For 8 crystals that contain molybdenum, a density of 5.323 g/cm³ is sought, within 0.200 g/cm³. One candidate at a time is calculated, using PBEsol in GPAW 26.7.0.

The mean atomic mass is already known for each candidate. It is listed below.

| candidate | mean atomic mass (u) |
|---|---|
| FeMoBiP (P3m1) | 98 |
| TaMoC2 (P-3m1) | 75 |
| AgMo (P4/mmm) | 102 |
| Mn2PtMo (F-43m) | 100 |
| W2MoO9 (P4/mmm) | 51 |
| TaMoB4 (Pmmm) | 53 |
| CaMoO4 (I4_1/a) | 33 |
| MoP (Pnma) | 63 |

It has been found for crystals that contain molybdenum that, where the mean atomic mass is higher, the density is mostly higher as well. This guides the search. The search begins with AgMo. It gives 10.784 g/cm³. Too high a value is found. Next comes TaMoB4, whose mean atomic mass is lower, at 53 u. The result is 10.008 g/cm³. This is too high. So a crystal with a lower mean atomic mass is taken next: CaMoO4, with 33 u. It gives 4.343 g/cm³. Too low a value is found. Next comes W2MoO9, whose mean atomic mass is higher, at 51 u. The result is 6.148 g/cm³. Among the untried candidates, none has a mean atomic mass between 33 u and 51 u. This interval is where the wanted crystal is expected, given the results so far and the search rule. The search is therefore ended without a hit. The closest value was 6.148 g/cm³, for W2MoO9.